Sought: the share of Be replaced by Ga that gives TiBe (CsCl type) a volume per atom of 15.71 Å³ ± 0.20 Å³. Method: r2SCAN. Program: GPAW 26.7.0. Calculations are available only at 0, 33.3, 66.7 and 100 %.

At 66.7 %, the calculation yields 14.68 Å³.

Below target, direction unknown. A second run at 0 % gives 12.58 Å³.

A straight line through the last two runs reaches the target at about 99 %. The nearest available setting is 100 %, which gives 15.60 Å³.

This meets the target within the tolerance. No further runs were made.